Calculations with HSE06 in VASP are used to find, among 13 crystals that contain aluminium, one whose minimum direct gap is 2.859 eV within 0.200 eV. Candidates are taken one at a time. The structures used had previously been relaxed with PBE.

Each candidate is listed below together with its mean atomic mass, which is already known.

```
candidate  structure  mean atomic mass (u)
AlSbO4        P3_221                 35.46
Sc2AlN3         Immm                 26.49
AlIn2N3        P-3m1                 49.77
YScAl2O6       P-3m1                 28.38
Al4GaSb5         R3m                 78.65
ScAl2GaN4       P3m1                 28.08
AlInCu2S4      P-3m1                 49.64
Al2Ga3P5         R3m                 41.80
VAlFe2       Heusler                 47.40
La2ScAlO6        R-3                 44.58
ScAl3B2N6       P3m1                 19.30
AlGaInP3        Imm2                 50.74
Al2SbAs         P3m1                 62.66
```

For crystals that contain aluminium, previous results indicate that the mean atomic mass and the minimum direct gap tend to move in opposite directions, a higher mean atomic mass mostly accompanying a smaller minimum direct gap. The next candidate is chosen with this in mind. Beginning with VAlFe2, the result is 1.405 eV. Too low, so the search moves to a lower mean atomic mass. AlSbO4, at 35.46 u, yields 4.492 eV. A straight line through the last two results puts the target at a mean atomic mass of about 41.78 u. Of the candidates left, Al2Ga3P5 comes closest (41.80 u), and it gives 2.661 eV. This crystal matches the target within the tolerance and is the one sought.